**Screening crystals that contain tin by maximum zone-centre phonon frequency without LO shift**

I searched 8 crystals that contain tin for a maximum zone-centre phonon frequency without LO shift of 209.60 cm⁻¹, allowing 40.00 cm⁻¹ either way, calculating one candidate at a time with PBEsol in VASP. The table below lists the mean nearest-neighbour distance of each candidate, taken from earlier calculations.

| candidate | mean nearest-neighbour distance (Å) |
|---|---|
| SnSb (rock salt) | 3.0448 |
| Cs2SnCl6 (Fm-3m) | 2.7199 |
| Si5SnN8 (F-43m) | 1.8564 |
| Sn2TeS (P4/mmm) | 3.0255 |
| SnSiO3 (R-3) | 1.8545 |
| LiAg2Sn (Heusler) | 2.8354 |
| CdSnO3 (R3c) | 2.0880 |
| VSnH (P-6m2) | 2.1681 |

In my earlier results for crystals that contain tin, those with a larger mean nearest-neighbour distance mostly have a lower maximum zone-centre phonon frequency without LO shift. I used this to guide the choice, but only within crystals that contain tin.

The search began with SnSiO3, which gave a maximum zone-centre phonon frequency without LO shift of 775.38 cm⁻¹.

Since the result was too high, the next candidate needed a larger mean nearest-neighbour distance. I chose Cs2SnCl6, with 2.7199 Å, and got 292.38 cm⁻¹.

Following a straight line through the last two results leads to a mean nearest-neighbour distance of about 2.8682 Å. I ran LiAg2Sn, the nearest remaining candidate at 2.8354 Å, and obtained 288.30 cm⁻¹.

The result was above the target, so the next run was Sn2TeS, with its larger mean nearest-neighbour distance of 3.0255 Å. It gave 110.58 cm⁻¹.

After four runs, I stopped the search without a match. Judging from the results so far and the rule that guided the search, the wanted crystal should have a mean nearest-neighbour distance between 2.8354 Å and 3.0255 Å, but none of the untried candidates lies in that range. The closest result was that of LiAg2Sn, at 288.30 cm⁻¹.